Using GPAW and r2SCAN, we sought the biaxial strain in the (0001) plane at which the band gap of MgCdTe2 (P3m1) comes to 1.939 eV, with a tolerance of 0.002 eV. Relaxation of the structures was done earlier with PBEsol. No setting other than -1.5, -0.75, 0, +0.75 and +1.5 % can be run.

First result: 1.809 eV, at +1.5 %.

With the first run at an extreme setting and its value too low, the search can only continue to one side. 0 % gives 1.909 eV.

A straight line through the last two runs reaches the target near -0.45 %. The nearest available setting, -0.75 %, gives 1.931 eV.

The step helped but fell short. A run further on, at -1.5 %, gives 1.943 eV.

Neither -1.5 % nor -0.75 %, which are neighbours among the available settings, gives a result within tolerance, although 1.939 eV lies between the two. The nearest result is 1.943 eV, from -1.5 %. Interpolating linearly gives about -1.25 %.

All runs, in the order made:

```
strain (%)  band gap (eV)
1.5                 1.809
0                   1.909
-0.75               1.931
-1.5                1.943
```